Searching crystals that contain lead for a chosen minimum direct gap

Among 9 crystals that contain lead, one was sought with a minimum direct gap of 0.309 eV, within 0.060 eV. The LDA calculations, run in CP2K 2026.2, took one candidate at a time. The calculations started from structures that had already been relaxed with PBE. The known mean atomic mass of the candidates is shown in the following table.

```
candidate     structure  mean atomic mass (u)
PbTiO3             I4/m                 60.61
Pb2SeS             P4mm                131.36
ZrTi2Pb3O9         P4mm                 63.50
TiSnPb2O6          Amm2                 67.70
Ti2Pb4Sb2O13       Imm2                 65.53
K2SnPbICl5         Pmmm                 70.83
ScPb2BiO6         Fm-3m                 76.43
Tl2SnPbICl5        Pmmm                103.88
TiSnPb2O6         Fm-3m                 67.70
```

This rule held for crystals that contain lead in earlier results: those with a higher mean atomic mass mostly had a smaller minimum direct gap. It shaped the order of the search. The calculation for TiSnPb2O6 (Amm2), the first candidate, gave 1.865 eV. Too high, and the search moved to a higher mean atomic mass, choosing Tl2SnPbICl5 (103.88 u), which gave 0.899 eV. A straight line through the last two results put the target at a mean atomic mass of about 125.98 u. Of the remaining candidates, Pb2SeS came nearest, with 131.36 u, and it gave 0.289 eV. That was close enough to 0.309 eV, so this crystal was the one the search had been looking for. It took three runs.